### Finding the biaxial strain in the (0001) plane that gives GaInBi2 (R3m) a wanted in-plane stress

At which biaxial strain in the (0001) plane does the in-plane stress of GaInBi2 (R3m) reach -1.415 GPa, within 0.100 GPa? This is answered with LDA calculations in SIESTA. The available settings are -1.6, -0.8, +0.8 and +1.6 %. Runs at other values are not possible.

Starting at +0.8 %, the value comes out as 0.616 GPa. Current value: too high. Because more stretching needs more tensile stress, the search moves toward -0.8 %. Result: -0.658 GPa. A straight line through the last two runs reaches the target at about -1.75 %. The nearest available setting is -1.6 %, which gives -1.346 GPa. That is within tolerance: -1.6 % gives -1.346 GPa, after three runs in all.